# Crystals of four elements screened for a target band gap

There are 10 crystals of four elements to choose from. The aim is a band gap of 1.41 eV, within 0.09 eV. Candidates are calculated one after the other with r2SCAN in VASP 6.6.1. Each candidate's formation energy is available from earlier calculations. These values appear in the table that follows.

\begin{tabular}{lr}
\hline
candidate & formation energy (eV/atom) \\
\hline
Al4Ga2As3P3 (Pm) & -0.613 \\
Cs3Mg3BrCl8 (Cm) & -2.232 \\
BaCaSn2O6 (Amm2) & -2.436 \\
SrAl2SnO6 (R32) & -2.725 \\
Ba2ScNbSe6 (Fm-3m) & -1.687 \\
AlIn2SbAs2 (Imm2) & -0.355 \\
Nb2SnPb3O9 (Pm) & -2.087 \\
HfTa2Nb2Ge5 (R3m) & -0.175 \\
ScIn2Cu3O6 (C2/m) & -1.756 \\
CdAg2SiS4 (I-42m) & -0.565 \\
\hline
\end{tabular}

We draw on earlier results for crystals of four elements. In these, a higher formation energy usually comes with a smaller band gap. The search is guided accordingly.

The starting candidate is Ba2ScNbSe6. The value obtained is 0.00 eV. The value is too low. A lower formation energy is called for, so BaCaSn2O6 comes next (-2.436 eV/atom). The result is 1.94 eV. A straight line through the two latest results suggests a formation energy of about -2.231 eV/atom. Since Cs3Mg3BrCl8 lies nearest, at -2.232 eV/atom, it is calculated next. The value is 5.47 eV. Contrary to the guide, Cs3Mg3BrCl8 took us further from the target. Evidently the formation energy does not decide everything. We go on. Since the result is too high, ScIn2Cu3O6 comes next. Its formation energy of -1.756 eV/atom is higher. The calculation gives 1.41 eV. This crystal meets the requirement, and the search ends.